Looking through crystals that contain hafnium for the right maximum zone-centre phonon frequency without LO shift

Which of these 14 crystals that contain hafnium has a maximum zone-centre phonon frequency without LO shift of 405.29 cm⁻¹, within 30.00 cm⁻¹? We calculate the maximum zone-centre phonon frequency without LO shift one candidate at a time with PET-OMat-S+D3(BJ) in UPET 0.3.1. The table below collects the mean nearest-neighbour distance of each candidate, taken from earlier calculations.

```
candidate           mean nearest-neighbour distance (Å)
ZrHfCl8 (P2)                                     2.3851
Hf3Si3N8 (R3)                                    1.8001
Hf5GeN8 (Pm)                                     1.9994
HfSeS (C2/m)                                     2.5815
HfSn2Se6 (C2/m)                                  2.7005
ZrHfSe4 (C2/m)                                   2.6714
ZrHfSe4 (P-3m1)                                  2.6777
ZrHfSnS6 (P3m1)                                  2.5580
Hf2Sn2Se5S3 (Cm)                                 2.6205
Hf2InPt2Sb (I-42d)                               2.7226
ZrHfSe2S2 (Pm)                                   2.5846
Zr3HfSe8 (P-3m1)                                 2.6761
Hf2AgIrSn2 (R3m)                                 2.6969
HfSn2S6 (C2/m)                                   2.5610
```

Previous calculations on crystals that contain hafnium show a pattern: where the mean nearest-neighbour distance is larger, the maximum zone-centre phonon frequency without LO shift is mostly lower. This steers our choice.

1. The first candidate is HfSn2Se6, and it gives 236.83 cm⁻¹.
2. That is too low, so we moved to a crystal with a smaller mean nearest-neighbour distance: ZrHfSnS6, at 2.5580 Å. It gives 360.60 cm⁻¹.
3. Too low. Going to a smaller mean nearest-neighbour distance, we tried ZrHfCl8 (2.3851 Å) and got 392.42 cm⁻¹.

This crystal meets the target of 405.29 cm⁻¹, which completes the search.